### Matching a desired band gap across crystals that contain germanium

Calculations with VASP at the SCAN level were carried out candidate by candidate to find which of 13 crystals that contain germanium has a band gap of 1.52 eV within 0.10 eV. The crystal structures used in these calculations had previously been relaxed at the r2SCAN level.

The table below gives the known mean atomic mass for all candidates.

| candidate | structure | mean atomic mass (u) |
|---|---|---|
| Ge4Te3Se | C2/m | 94 |
| Sc2GeTe4 | I-4m2 | 96 |
| Zr3GeO8 | Amm2 | 40 |
| ZrTiGe2O6 | Amm2 | 38 |
| BaScGeF | P4/nmm | 68 |
| Si5Ge3 | P3m1 | 45 |
| GeSnO4 | P2_1/c | 43 |
| Hg2GeSnAs4 | I-4 | 112 |
| ScCdGe | P6_3mc | 77 |
| SiGe4SnC6 | Cm | 42 |
| BaAlGeF | P4/nmm | 64 |
| AlCo2SiGe | P3m1 | 49 |
| InPd2Ge | C222 | 100 |

Earlier results for crystals that contain germanium show that those with a higher mean atomic mass mostly have a smaller band gap. This guides the choice among the candidates.

Calculated first, Si5Ge3 has a band gap of 0.60 eV.

As the result is too low, ZrTiGe2O6 was taken next because of its lower mean atomic mass, 38 u, and it gives 2.74 eV.

On a linear estimate from the two most recent results, the target corresponds to a mean atomic mass near 42 u. The closest remaining candidate is SiGe4SnC6, at 42 u. Its result is 1.53 eV.

This crystal is therefore the one that was looked for, and the search ends after three runs.